# Biaxial strain in the (0001) plane as a control parameter for the band gap of BN (P6_3/mmc)

The biaxial strain in the (0001) plane at which the band gap of BN (P6_3/mmc) reaches 4.268 eV, within 0.020 eV, was determined from r2SCAN calculations performed with GPAW. Prior to these calculations, all structures were relaxed at the rev-vdW-DF2 level. The available settings are restricted to -2, -1, 0, +1 and +2 %.

A first run at 0 % gave 4.098 eV. As the result fell short of the target and one run does not indicate the direction, a second calculation was performed at −1 %, yielding 4.184 eV. A straight line through the last two runs reaches the target at about −2.0 %. The nearest available setting, −2 %, gave 4.269 eV. With this value, the target is reproduced within the tolerance, and the search was terminated.

A complete list of the runs, given in the order of execution, is provided in the table below.

| strain (%) | band gap (eV) |
|---|---|
| 0 | 4.098 |
| −1 | 4.184 |
| −2 | 4.269 |